The task is to find the share of Sb replaced by Te at which WMoSb2P2 (Cm) has a lattice parameter a of 12.0412 Å, to within 0.0007 Å. The calculations use r2SCAN in VASP 6.6.1. Only 0, 8.33, 12.5 and 25 % can be chosen as settings for a run.

We start at 25 % and obtain 12.0553 Å. With the first run at one end of the range giving too high a value, the search can only continue toward the other end. The next step is 12.5 %, which yields 12.0454 Å. A straight line through the last two runs reaches the target at about 7.2 %. The nearest setting available is 8.33 %, and it gives 12.0443 Å. We moved in the right direction, just not far enough. The next run, at 0 %, gives 12.0415 Å. That is within the tolerance, and the search ends here.